Which of these 10 crystals of space group P4/mmm has an elastic constant C33 of 63.5 GPa, within 10.0 GPa? We find out by calculating one candidate after another with SevenNet-l3i5+D3(BJ) in SevenNet 0.13.0. From earlier calculations, the volume per atom of each candidate is already known:

| candidate | volume per atom (Å³) |
|---|---|
| K2CdBr2F2 | 27.213 |
| NaSn2BiO6 | 13.269 |
| CsN3 | 22.814 |
| CsRbF2 | 22.170 |
| TaAlPb2O6 | 12.356 |
| Ca2TiMnO6 | 11.107 |
| Ba2ZrPbO6 | 15.625 |
| K2CdCl2F2 | 25.490 |
| K2CdI2F2 | 30.150 |
| NaYSn2O6 | 13.006 |

For crystals of space group P4/mmm, earlier results point one way: a larger volume per atom mostly comes with a lower elastic constant C33. The choice of candidate follows this.

First candidate: CsRbF2. Its elastic constant C33 comes out at 73.8 GPa. Above target. Next is CsN3, with a larger volume per atom of 22.814 Å³. Result: 61.9 GPa. That fits, so the search stops with this crystal after two runs.